The question here is which of 13 manganese-doped crystals has a change in volume per atom of -0.632 %, to within 0.100 %. I calculated the change in volume per atom of the candidates one after another with CHGNet 0.3.0, using the chgnet package.

Earlier calculations provide the distance to the site's neighbours for each of the candidates. These values are collected in the table below.

```
candidate  crystal structure                                                                 defect  mean distance to neighbours (Å)
YF3                ReO3 type                                             Mn-doped, cell of 32 atoms                            2.114
MgZn4O5                  R3m                                             Mn-doped, cell of 30 atoms                            2.076
MgZnO2                Pmn2_1                                             Mn-doped, cell of 32 atoms                            2.078
Hf2TiC3                P-3m1                                             Mn-doped, cell of 24 atoms                            2.147
MgZn3O4                   Cm  Mn-doped, −2.4% biaxial strain in the (11-20) plane, cell of 32 atoms                            2.050
Ir2P            antifluorite                                             Mn-doped, cell of 24 atoms                            2.375
PbS                rock salt                                             Mn-doped, cell of 32 atoms                            2.670
Ge                  P6_3/mmc                                             Mn-doped, cell of 48 atoms                            2.444
CuRhO2                  R-3m                                             Mn-doped, cell of 28 atoms                            2.112
Si3N4                 P6_3/m                                             Mn-doped, cell of 42 atoms                            1.835
InFeO3                   R32                                             Mn-doped, cell of 40 atoms                            2.137
Al2CoO4               spinel                                             Mn-doped, cell of 28 atoms                            2.027
FePt3                 P4/mmm                                             Mn-doped, cell of 32 atoms                            2.729
```

Within manganese-doped crystals, earlier calculations show that the change in volume per atom mostly moves against the distance to the site's neighbours, such that a larger distance to the site's neighbours means a smaller change in volume per atom. The search followed this trend.

The first candidate was Mn-doped PbS, for which I obtained a change in volume per atom of -2.260 %. Since the result is below the target, the next candidate was Mn-doped Ir2P, with a smaller distance to the site's neighbours of 2.375 Å. This gave -0.585 %. This matches the target of -0.632 % within the tolerance, so the search ended here after two runs.